The question was which of 15 crystals that contain silicon had a mean nearest-neighbour distance of 1.430 Å, within 0.040 Å. The mean nearest-neighbour distance was calculated for one candidate at a time with PBE+rVV10L in VASP 6.6.1.

Below, the already known mean atomic mass is listed for every candidate.

```
candidate,structure,mean atomic mass (u)
Si5Ge3,P3m1,44.8
SiC,P3m1,20.0
WSiGe,I4mm,94.9
Co4Si3Ge,R3,49.1
CaLi4CdSi2,R-3m,29.6
ZnSiO3,R-3,28.3
SiCO4,F-43m,17.3
NbSi2,fluorite,49.7
TiSiO4,F-43m,23.3
SiC,wurtzite,20.0
Si5Ge,P3m1,35.5
CoSi2,fluorite,38.4
VWSi,half-Heusler,87.6
Ta3Si,Pm-3n,142.7
TiSi,Cmmm,38.0
```

For crystals that contain silicon, earlier results indicated that the mean nearest-neighbour distance was mostly larger where the mean atomic mass was higher. This rule guided the search.

For the first candidate, SiC (P3m1), the result was 1.893 Å. To bring the value down, SiCO4 was calculated next, its mean atomic mass being 17.3 u and thus lower. The result was 1.410 Å. The crystal therefore met the requirement, and the search stopped here.